Task: find the pressure at which the Grüneisen parameter of Pt (fcc) reached 2.532, within 0.007. Calculations were run with PBEsol in VASP 6.6.1. Settings available for the runs: 0, 2.5, 5 and 10 GPa. Nothing in between could be run.

First run at 0 GPa: 2.577. The result of the first run, made at an end of the range of settings, was too high. That left only the settings on one side. 2.5 GPa was tried next and gave 2.535. The result lay within the tolerance, so the search stopped there.